I ran PBE in VASP to find the pressure at which YScAlN3 (I4mm) reaches a lattice parameter a of 3.269 Å. The tolerance was 0.003 Å. I can only run it at 0, 3, 6, 9 and 12 GPa.

At 6 GPa, the first result is 3.232 Å. The current value is too low. The relevant fact here is that pressure usually shortens the lattice parameters. Following it, the next setting is 0 GPa. That run gives 3.268 Å. This one is within the tolerance. The search is finished.